Using SevenNet-0 in SevenNet 0.13.0, we look for the biaxial strain in the (110) plane at which EuTiO3 (cubic perovskite) reaches a strain normal to the plane of -0.9 %, allowing a deviation of 0.2 %. It is worth keeping in mind that the runs are limited to a fixed set of settings, namely -2.4, -1.2, +1.2 and +2.4 %.

The first run, at +2.4 %, gives -1.7 %.

Our current result is too low. We know from physics that a crystal that is stretched in a plane usually gets thinner across it. This points to -1.2 % as the next setting, and the calculation gives 0.9 %.

From a straight line through the two latest points, the target should lie near +1.3 %. The closest setting available, +1.2 %, yields -0.9 %.

This is within the tolerance of the target, so the search ends here.